Tuning the density of Hf2Ti3N5 (R-3m) by biaxial strain in the (0001) plane

Find the biaxial strain in the (0001) plane at which Hf2Ti3N5 (R-3m) has a density of 9.15 g/cm³, within 0.02 g/cm³. The runs use PET-OMat-S in UPET. We may compute the crystal at -1, 0, +1 and +2 % and at no other setting.

Start at 0 %: the result is 9.05 g/cm³. Because stretching a crystal usually lowers its density, a result that is too low calls for -1 % next. It gives 9.16 g/cm³.

The result meets the target 9.15 g/cm³ within the tolerance, so no further run is needed. An interpolation between the runs gives about -0.91 % for exactly 9.15 g/cm³.